**Identifying a crystal with a given transverse speed of sound among crystals that contain sulfur**

The aim was to find, among 8 crystals that contain sulfur, a crystal whose transverse speed of sound equals 1.764 km/s to within 0.030 km/s. Each candidate was calculated in turn using CHGNet 0.3.0+D3(BJ) in the chgnet package.

Earlier calculations provide the volume per atom of each candidate. These are collected in the following table.

```
candidate,structure,volume per atom (Å³)
Hg2SeS,R3m,27.5
Mg2SeS,R3m,24.0
Cd4TeS3,P-43m,27.5
CdS,zinc blende,25.3
MgZnSeS,P3m1,22.6
Zn2SeS,R3m,21.1
Cd4Te3S,P-43m,32.1
ZnCdSeS,P3m1,23.9
```

Earlier data for crystals that contain sulfur suggest that the volume per atom and the transverse speed of sound vary in opposite directions: where the volume per atom is larger, the transverse speed of sound is mostly lower. The choice of candidates followed this pattern.

1. The search started with Cd4Te3S, yielding 0.507 km/s.
2. The result lies below the target. The next candidate, MgZnSeS, has a smaller volume per atom (22.6 Å³) and gave 1.668 km/s.
3. Joining the last two results by a straight line gives a volume per atom of approximately 21.8 Å³ for the target. The candidate nearest to this, Zn2SeS (21.1 Å³), returned 1.760 km/s.

This crystal thus satisfies the target of 1.764 km/s and concludes the search.